The task is to find the strain along [010] under uniaxial stress at which the uniaxial stress of Si2SnO6 (C222) reaches 0.6 GPa, within 0.1 GPa. Calculations with PBEsol in VASP answer it. Settings are fixed in advance. They are -2.4, -1.2, +1.2 and +2.4 %, and runs are possible at these only.

The first run is at -1.2 %. It gives -0.5 GPa.

So far the result is too low. Since more stretching needs more tensile stress, the search moves to +2.4 %. That run gives 1.3 GPa.

The last two runs suggest, on a straight line, a setting of about +1.0 %. The nearest available one is +1.2 %. At +1.2 %, the value is 0.6 GPa.

This lies within the tolerance. The search took three runs.

The runs above are summarized in the table below. They are listed in the sequence in which they were run.

| strain (%) | uniaxial stress (GPa) |
|---|---|
| -1.2 | -0.5 |
| 2.4 | 1.3 |
| 1.2 | 0.6 |